Goal: find the biaxial strain in the (0001) plane at which the density of Fe6SnAs (P-6m2) reaches 8.53 g/cm³, within 0.01 g/cm³. Calculations with CHGNet 0.3.0 in the chgnet package. The grid of settings is fixed at -3, -2, -1 and 0 %, so every run has to use one of these.

Run 1: 0 %, result 8.45 g/cm³. Current result: too low. Because stretching a crystal usually lowers its density, -2 % is the setting to try next. The run gives 8.61 g/cm³. A straight line through the last two runs reaches the target near -1.0 %. Nearest available setting -1 % gives 8.53 g/cm³. The target is met within tolerance after three runs. No further runs.